Selecting from crystals of space group R3m by mean nearest-neighbour distance

Which of 9 crystals of space group R3m has a mean nearest-neighbour distance of 2.4706 Å, within 0.0200 Å? The mean nearest-neighbour distance is calculated with LDA in CP2K, one candidate at a time.

For all candidates the mean atomic mass is known beforehand:

| candidate | mean atomic mass (u) |
|---|---|
| ZnSnPbS4 | 74.2 |
| MgCdTe2 | 98.0 |
| MgZnTe2 | 86.2 |
| GeSnC2 | 53.8 |
| GaSbTe2Se | 105.1 |
| Mg2SeS | 39.9 |
| Si7Sn | 39.4 |
| MgHgTe2 | 120.0 |
| ZrTiPTe2 | 85.1 |

The choice is guided by earlier results for crystals of space group R3m: where the mean atomic mass is higher, the mean nearest-neighbour distance is mostly larger as well.

1. For MgCdTe2, the first candidate, the mean nearest-neighbour distance is 2.7815 Å.
2. The value is too high, so GeSnC2 is tried next for its lower mean atomic mass of 53.8 u. It gives 2.0059 Å.
3. Through the last two results, a straight line meets the target near a mean atomic mass of 80.3 u. ZrTiPTe2, with 85.1 u, is closest of those left and gives 2.6237 Å.
4. A straight line through the last two results puts the target at a mean atomic mass of about 77.3 u. Of the crystals left, ZnSnPbS4 comes nearest (74.2 u), and it gives 2.4835 Å.

This is the crystal that was looked for, and the search ends.